## Pressure and the lattice parameter b of H3SeC4 (P2_1/c)

Search log for H3SeC4 (P2_1/c): which pressure gives a lattice parameter b of 5.53 Å, with a tolerance of 0.03 Å? Each point is an r2SCAN+D3(BJ) calculation in the unnamed code. Only 0, 1.5, 3 and 6 GPa are available as settings for the runs.

First run at 0 GPa: 5.73 Å. With the value too high and the fact that pressure usually shortens the lattice parameters, 3 GPa is the next setting to run. It yields 5.38 Å. A straight line through the last two runs reaches the target near 1.7 GPa. The nearest available setting is 1.5 GPa, which gives 5.52 Å. Close enough to 5.53 Å. Done after three runs.